Which of 12 crystals that contain oxygen has a density of 5.931 g/cm³, within 0.300 g/cm³? The density is calculated with RPBE+D3(BJ) in VASP, one candidate at a time. The table below gives the known mean atomic mass of every candidate.

```
candidate        mean atomic mass (u)
Al2O3 (R-3)                      20.4
Fe2O3 (R-3c)                     31.9
HfO2 (fluorite)                  70.2
MnO2 (P-3m1)                     29.0
SnO2 (Pa-3)                      50.2
HfO2 (P4_2/nmc)                  70.2
CuO (WC type)                    39.8
SnO2 (fluorite)                  50.2
SnO2 (rutile)                    50.2
Al2O3 (P-3m1)                    20.4
ZnO (wurtzite)                   40.7
CaO (rock salt)                  28.0
```

The choice is guided by earlier results for crystals that contain oxygen, in which a higher mean atomic mass mostly coincides with a higher density.

The first candidate is CaO, with a density of 3.854 g/cm³. The result falls short of the target. The next candidate therefore has a higher mean atomic mass: ZnO (40.7 u), which gives 5.880 g/cm³. With a result inside the tolerance, this is the crystal sought, found after two runs.